Which of 11 crystals of space group R-3m has a Young's modulus of 359.1 GPa, within 20.0 GPa? I calculate the Young's modulus candidate by candidate with PBEsol in VASP. From earlier calculations I already have the volume per atom for every candidate:

```
candidate  volume per atom (Å³)
CaPbTe2                    32.6
YCuO2                      15.1
V2AlC                      11.9
BaMgS2                     24.1
MgHf2B6                     9.7
In2SbP                     23.8
NbAlC2                     10.3
ZrSi5N8                     9.2
TiCrC2                      8.9
Rh                         13.5
Sr2PI                      33.4
```

Among crystals of space group R-3m, a larger volume per atom has mostly gone with a lower Young's modulus in earlier results. I let this guide my choice.

I begin with In2SbP and obtain a Young's modulus of 59.8 GPa. Since the result falls short of the target, I choose TiCrC2, with a smaller volume per atom of 8.9 Å³. It yields 515.9 GPa. From a straight line through the previous two points, I expect the target at a volume per atom of roughly 14.0 Å³. I calculate Rh (13.5 Å³), the nearest one left, and obtain 360.6 GPa. The result is close enough to 359.1 GPa, so this crystal is my answer.